Suppose we need a crystal with a transverse speed of sound of 3.143 km/s, within 0.100 km/s, and we have 13 crystals of space group Cm to choose from. The transverse speed of sound is calculated with PET-MAD-S 1.6+D3(BJ) in UPET, one candidate at a time.

The mean nearest-neighbour distance of each candidate is already known from earlier calculations, and the table below lists it.

| candidate | mean nearest-neighbour distance (Å) |
|---|---|
| Hf2TiSi3C6 | 1.9403 |
| Sc4AlGa2InN8 | 2.1369 |
| Sc4AlGa3N8 | 2.1359 |
| AlB2PN2 | 1.5802 |
| Al2Ga2InP5 | 2.3677 |
| Al2B3As4P | 2.1217 |
| GaIn5Sb4P2 | 2.6125 |
| MgZnCd4Te6 | 2.7469 |
| Al4GaAs5 | 2.4448 |
| Bi2Sb2Te2Se3S | 2.8167 |
| Sc2AlIn3N6 | 2.0197 |
| Al2B3As2P3 | 2.0782 |
| ZnCu2SiSeS3 | 2.2166 |

Earlier results for crystals of space group Cm show that those with a larger mean nearest-neighbour distance mostly have a lower transverse speed of sound, and we can use this to guide our choice. A first calculation for Sc4AlGa3N8 gives 5.181 km/s. Since the result is too high, the next candidate should have a larger mean nearest-neighbour distance. MgZnCd4Te6, at 2.7469 Å, gives 1.589 km/s. From a linear estimate based on the last two results, the target lies at a mean nearest-neighbour distance of about 2.4826 Å. Among those left, Al4GaAs5 is nearest (2.4448 Å) and gives 3.140 km/s. With this result we have found the crystal we were after, and no further calculations are needed. In total, the search for 3.143 km/s took three runs.